Target: minimum direct gap of GaN (zinc blende) at 2.82 eV ± 0.01 eV. Variable: shear strain between [110] and [001]. Method HSE06, program unnamed. Geometry from a prior relaxation with r2SCAN. Runs are available only at 0, +1.5, +3 and +4.5 %.

Initial setting 0 %, result 3.00 eV. Result of the first run is above the target. That run already sat at the limit of the range, so the search can only move one way. +3 % gives 2.89 eV. Estimate by straight line: +4.9 %. Next run at +4.5 %: 2.82 eV. This is within the tolerance around the target of 2.82 eV, so the search ends here after three runs.